The band gap of HfPbSO2 (P4/mmm) is to be brought to 1.278 eV, within 0.006 eV, by adjusting the pressure. Each setting is calculated with LDA using FLEUR MaX-R8.1. All crystal structures were relaxed beforehand with PBE. Calculations are available only at the following settings: 0, 3, 6, 9 and 12 GPa.

At 0 GPa, the first run yields 1.333 eV. With the first value too high at an end of the available range, all remaining settings lie on one side of it. Next comes 3 GPa, at which the result is 1.304 eV. A straight line through the last two runs reaches the target at about 5.7 GPa. The nearest available setting is 6 GPa, which gives 1.275 eV. With 1.275 eV at 6 GPa, the target is reached.